## Which of the crystals that contain scandium has the wanted volume per atom

Here the question is which of 17 crystals that contain scandium gives a volume per atom of 25.56 Å³. A deviation of 0.50 Å³ is allowed. The volume per atom is calculated candidate by candidate, using vdW-DF-cx in SIESTA 5.4.2. Each candidate comes with a known mean atomic mass. The values are listed here.

| candidate | structure | mean atomic mass (u) |
|---|---|---|
| ScAlBi2O6 | P4/mmm | 59 |
| MgSc3C | Pm-3m | 34 |
| ScVCl6 | P-31m | 39 |
| ScPt5 | P6/mmm | 170 |
| LaYScAlO6 | R3 | 40 |
| ScGaCu2O4 | P-3m1 | 38 |
| ScGa3 | Cu3Au type | 64 |
| Sc2SiGeO7 | Cm | 28 |
| KScRu2O6 | P4/mmm | 38 |
| Y2ScAlN4 | Cmmm | 38 |
| Sc2Br3F3 | R3 | 48 |
| YSc6InN8 | Cmmm | 37 |
| ScGeSbSe4 | R3m | 79 |
| BaScO3 | cubic perovskite | 46 |
| Sc2AlAs3 | P-6m2 | 57 |
| Sc5InN6 | C2/m | 35 |
| La2ScTa | Pmm2 | 126 |

Among crystals that contain scandium, a higher mean atomic mass mostly goes with a larger volume per atom. Earlier results show this. We use it to pick the next candidate.

ScGa3 is calculated first. The result is 17.05 Å³. Too low. The next candidate needs a higher mean atomic mass. That is La2ScTa, at 126 u. Its result is 25.64 Å³. The value lies within the tolerance. The crystal we wanted has been found.